## Search over pressure for a target minimum direct gap of BeSe (zinc blende)

The question addressed is at which pressure the minimum direct gap of BeSe (zinc blende) reaches 4.88 eV, within 0.02 eV. This is answered by PBE calculations in the unnamed code. Only the settings -1, 0, 0.3, 0.7, 3, 5, 7.5 and 10 GPa are available for the runs.

A first run was made at 0 GPa, giving 4.22 eV. This value is too low, and from a single run the direction of the correction cannot be told, so a second run was made at 0.3 GPa. It gave 4.25 eV.

A straight line through the last two runs reaches the target at about 6.60 GPa. The nearest available setting, 7.5 GPa, was run next and gave 4.85 eV. Since the last step moved in the right direction but fell short, a run further on, at 10 GPa, was made and gave 4.93 eV. Between the neighbouring settings 7.5 GPa and 10 GPa, the results pass the target of 4.88 eV, yet neither is within the tolerance. It is estimated by linear interpolation that the target is reached at about 8.44 GPa. The closest value obtained is 4.85 eV, with 7.5 GPa.